The task is to find the thickness of a film with (11-20) faces at which Ca3Se2S (P-6m2) has an electron affinity of 2.394 eV. A deviation of 0.020 eV is allowed. Each run is a calculation with revPBE+D3(BJ), done in GPAW. The structures used here come from an earlier relaxation with PBE. Only the following settings can be computed: 4.1, 6.1, 8.2 and 10.2 Å.

Start with 8.2 Å. The calculation returns 2.324 eV. The value is below the target. We do not yet know the direction. A second run at 4.1 Å gives 2.582 eV. The results at 4.1 Å and 8.2 Å lie on either side of the target. We try 6.1 Å, which lies between them. The result is 2.392 eV. The target of 2.394 eV is reached within the tolerance. The search ends after three runs.